The question addressed is at which biaxial strain in the (11-20) plane the volume per atom of Si (P6_3/mmc) reaches 20.9 Å³, within 0.1 Å³. This is answered by PBEsol calculations in SIESTA 5.4.2. Only the settings 0, +1, +2 and +3 % are available for the runs.

A first run was made at 0 %, giving 20.2 Å³.

The value obtained so far is too low. Since stretching a crystal usually gives it more volume, the next run is made with +2 %, which gives 20.9 Å³. As the target is reached within the tolerance, the search is stopped. Two runs were made in all.